### Finding a crystal with a given minimum direct gap among crystals that contain tellurium

This study searches among 15 crystals that contain tellurium for one with a minimum direct gap of 1.24 eV, to within 0.10 eV, calculating candidates one by one with HSE06 in VASP. The geometries of the crystals come from an earlier relaxation with PBE. The table below gives the known mean atomic mass of every candidate.

\begin{tabular}{lr}
\hline
candidate & mean atomic mass (u) \\
\hline
ZnCdHg3Te4Se (Cm) & 136.9 \\
MgTe (wurtzite) & 76.0 \\
Cs2Te (antifluorite) & 131.1 \\
ZnCdTe2 (P-4m2) & 108.2 \\
RbK3Te4Se (Imm2) & 88.0 \\
Ge4PbTe3Se2 (I4mm) & 103.8 \\
Cu3TeS3Cl (R3m) & 56.2 \\
Sn4PbTe5 (I4/mmm) & 132.0 \\
Zn4CdTe5 (I-4m2) & 101.2 \\
ScSb3Te3Se3 (Cm) & 103.0 \\
Rb2TeCl6 (Fm-3m) & 56.8 \\
Pb2TeS (P3m1) & 143.5 \\
Na2Te (Pnma) & 57.9 \\
MgZn2HgTe4 (P-4m2) & 108.3 \\
Pb2TeS (P4/mmm) & 143.5 \\
\hline
\end{tabular}

Previous work on crystals that contain tellurium indicates that a higher mean atomic mass usually accompanies a smaller minimum direct gap. This relation helps decide which candidate to try next.

The first calculation, for Ge4PbTe3Se2, yields a minimum direct gap of 0.34 eV.

The value is below the target. The next candidate therefore has a lower mean atomic mass: MgTe, at 76.0 u, gives 3.13 eV.

A straight line through the last two results puts the target at a mean atomic mass of about 94.8 u. Of the crystals left, Zn4CdTe5 comes nearest (101.2 u), and it gives 1.80 eV.

As the result exceeds the target, we turn to a crystal with a higher mean atomic mass, namely ScSb3Te3Se3 (103.0 u), which yields 1.25 eV.

This is the crystal the search was looking for, so no further candidates need to be checked.